A search through crystals of three elements for a specific maximum zone-centre phonon frequency without LO shift

The question is which of 9 crystals of three elements has a maximum zone-centre phonon frequency without LO shift of 253.06 cm⁻¹, within 20.00 cm⁻¹. The maximum zone-centre phonon frequency without LO shift is calculated with SevenNet-l3i5 in SevenNet, one candidate at a time. From earlier calculations we already know the volume per atom of each candidate:

```
candidate     structure  volume per atom (Å³)
KSmO2          P6_3/mmc                  20.4
YInP2            P4/mmm                  22.2
Nb5Al2C3           R-3m                  14.1
BaCa2As2         Cmc2_1                  31.7
CoCuSn8            C222                  23.7
Ti6NO             P-31c                  13.9
Pb3SeS2          I4/mmm                  28.1
Ce3ZrO8          P4/mmm                  13.0
MnCoS      half-Heusler                  13.4
```

Looking at earlier results for crystals of three elements, the ones with a larger volume per atom mostly show a lower maximum zone-centre phonon frequency without LO shift, so the volume per atom serves as a guide in the choice.

Starting with CoCuSn8, the result is 152.54 cm⁻¹. Too low. A smaller volume per atom should help, so KSmO2 is next, with a volume per atom of 20.4 Å³, and it gives 502.88 cm⁻¹. Drawing a straight line through the last two points, the target sits near a volume per atom of 22.8 Å³. The closest remaining crystal is YInP2, at 22.2 Å³, which gives 271.24 cm⁻¹. So this crystal is the one, found after three runs.